### Finding the share of S replaced by Cl that gives WMoS4 (P-6m2) a target maximum gap near the Fermi level

The question here is at which share of S replaced by Cl the maximum gap near the Fermi level of WMoS4 (P-6m2) reaches 0.272 eV, within 0.040 eV, and we answer it with r2SCAN calculations in VASP 6.6.1. The crystal structures used here had been relaxed beforehand with r2SCAN+D3(BJ). Because runs can only be done at 0, 2.78, 6.25 and 25 %, the question has to be settled at one of these settings.

The search begins at 2.78 %, where the value is 0.862 eV. The value is too high, and one run cannot show which direction helps, so we add a run at 0 %, giving 0.995 eV. The linear estimate from the last two runs is about 15.1 %. The closest setting we can use is 6.25 %, which yields 0.620 eV. That moved in the right direction without reaching the target, so we continue to 25 % and get 0.273 eV. With that, the result sits within the tolerance of the target, and the search closes after four runs.